Finding a crystal of chosen substitution energy among sulfur-doped crystals

Among 11 sulfur-doped crystals, the task is to find a crystal whose substitution energy is 4.829 eV to within 0.200 eV. The substitution energy is calculated with r2SCAN, in the unnamed plane-wave code, candidate by candidate. The table sets out the change in volume per atom of every candidate, as known from earlier calculations.

| candidate | crystal structure | defect | change in volume (%) |
|---|---|---|---|
| Ti2CN | R-3m | S-doped, cell of 28 atoms | 4.037 |
| Nb2AsP | Imm2 | S-doped, cell of 36 atoms | -0.648 |
| Ba3SrH6Se12N2 | P-6 | S-doped, cell of 24 atoms | -0.708 |
| TaWMoP3 | P3m1 | S-doped, cell of 24 atoms | -0.100 |
| KCdSb | P4/nmm | S-doped, cell of 24 atoms | -0.452 |
| TiAl2O5 | Cmcm | S-doped, cell of 48 atoms | 4.584 |
| Cu2ZnSnSe4 | I-4 | S-doped, cell of 40 atoms | -0.790 |
| MgVO3 | Cmcm | S-doped, cell of 40 atoms | 2.022 |
| NbMo3C2N2 | P3m1 | S-doped, +1.2% biaxial strain in the (0001) plane, cell of 32 atoms | 1.295 |
| Ti2O | CdI2 type | S-doped, cell of 27 atoms | 3.791 |
| KMo3Se3 | P6_3/m | S-doped, cell of 28 atoms | -0.619 |

Among sulfur-doped crystals, a larger change in volume per atom has mostly gone with a higher substitution energy in earlier results. The choice follows this.

First comes S-doped Nb2AsP. Its substitution energy is -0.897 eV. Too low, so the search moves to a larger change in volume per atom and takes S-doped TiAl2O5, with 4.584 %. The result is 4.797 eV. This crystal is the one sought, and the search ends.